We look for the strain along [010] under uniaxial stress at which Al4NiCuIr2 (Cmmm) has a mean nearest-neighbour distance of 2.5505 Å. A result within 0.0007 Å of this counts as a match. All runs use PBE in VASP 6.6.1. To answer this, we work with a short list of settings: -1.2, 0, +1.2 and +2.4 %. No other settings can be used for the runs.

The first run, at 0 %, gives 2.5528 Å.

The value so far is too high. We know that stretching a crystal usually moves its atoms apart, so the next setting should lie on the side this points to. We try -1.2 %, which gives 2.5491 Å.

Between -1.2 % and 0 % there is no further setting to try, and the target of 2.5505 Å falls between their results. Since neither lies within the tolerance, no setting matches. Of the two, -1.2 % comes closest, giving 2.5491 Å. Joining the two results by a straight line, we would reach the target at about -0.7 %.